## A search through crystals that contain selenium for a given effective hole mass

This search covers 11 crystals that contain selenium. The goal is an effective hole mass of 0.442 mₑ, within 0.030 mₑ. Candidates are calculated one at a time with PBEsol in the unnamed plane-wave code. For each candidate, the band gap is already known from previous calculations. The table collects them.

<table>
<tr><th>candidate</th><th>band gap (eV)</th></tr>
<tr><td>PtSn3SeS7 (R3m)</td><td>0.70</td></tr>
<tr><td>CaAl4As4Se (R3m)</td><td>1.11</td></tr>
<tr><td>Li2HgSiSe4 (Aem2)</td><td>1.69</td></tr>
<tr><td>MgCd3Se4 (P-43m)</td><td>0.98</td></tr>
<tr><td>Mg2SeS (R-3m)</td><td>1.94</td></tr>
<tr><td>BaYSe2F (P4/mmm)</td><td>1.45</td></tr>
<tr><td>Zn2CdHgSe2S2 (Pm)</td><td>0.36</td></tr>
<tr><td>Ga2TeSeS (Cc)</td><td>1.71</td></tr>
<tr><td>Pb4Te2SeS (P2/m)</td><td>0.38</td></tr>
<tr><td>BaNa2SiSe4 (I-42m)</td><td>2.18</td></tr>
<tr><td>MgZnCd2TeSe3 (P1)</td><td>1.03</td></tr>
</table>

For crystals that contain selenium, earlier results link two properties. A larger band gap mostly comes with a larger effective hole mass. We pick candidates with this in mind.

MgZnCd2TeSe3 is calculated first. Its effective hole mass is 0.239 mₑ. This is too low. So we pick a crystal with a larger band gap: BaYSe2F, with 1.45 eV. It gives 0.426 mₑ. This is the crystal we were looking for. The search stops here.